Among crystals of space group P6_3/mmc that contain oxygen: which crystal has the maximum zone-centre phonon frequency without LO shift we need

Here we search 10 crystals of space group P6_3/mmc that contain oxygen for a maximum zone-centre phonon frequency without LO shift of 738.34 cm⁻¹. The tolerance is 10.00 cm⁻¹. We calculate one candidate after the other with r2SCAN+D3(BJ)-ATM in the unnamed plane-wave code. The table below gives the known mean atomic mass of each candidate.

| candidate | mean atomic mass (u) |
|---|---|
| LiO | 11.5 |
| LaCuO2 | 58.6 |
| ScAuO2 | 68.5 |
| LiScO2 | 21.0 |
| CuScO2 | 35.1 |
| LaAgO2 | 69.7 |
| YCuO2 | 46.1 |
| LiNbO2 | 33.0 |
| AlCuO2 | 30.6 |
| RbScO2 | 40.6 |

To choose, we use what earlier results show for crystals of space group P6_3/mmc that contain oxygen. Those with a higher mean atomic mass mostly have a lower maximum zone-centre phonon frequency without LO shift. First up is LaCuO2, with a maximum zone-centre phonon frequency without LO shift of 715.02 cm⁻¹. That is too low. So next we pick a crystal with a lower mean atomic mass: YCuO2, at 46.1 u. It gives 739.06 cm⁻¹. The search is over after two runs: this crystal is the one we were looking for.